**Screening crystals of space group C2/m that contain ruthenium for a chosen density of states near the Fermi level**

One at a time, 8 crystals of space group C2/m that contain ruthenium are calculated with PBEsol in FLEUR until one has a density of states near the Fermi level of 0.956 states/eV per atom, within 0.030 states/eV per atom. These calculations use structures previously relaxed with r2SCAN. Known values of mean atomic mass for the candidates:

| candidate | mean atomic mass (u) |
|---|---|
| ZrRu3N4 | 56.31 |
| Al6CuRu2 | 47.51 |
| PtRu2 | 132.41 |
| TiRuBi2O6 | 66.29 |
| TiRuSb2O6 | 48.85 |
| Sr2HfRuO6 | 55.08 |
| Ta4Ru2N3 | 107.55 |
| RhRu | 101.99 |

For crystals of space group C2/m that contain ruthenium, earlier results link a higher mean atomic mass to a higher density of states near the Fermi level in most cases, which guides the choice of candidate.

First comes TiRuSb2O6, which gives 0.245 states/eV per atom. That is too low, so a crystal with a higher mean atomic mass comes next: Ta4Ru2N3, with 107.55 u. It gives 0.600 states/eV per atom. Too low. Moving to a higher mean atomic mass, the next candidate is PtRu2 (132.41 u), which yields 0.959 states/eV per atom. This is the crystal that was looked for, and the search ends.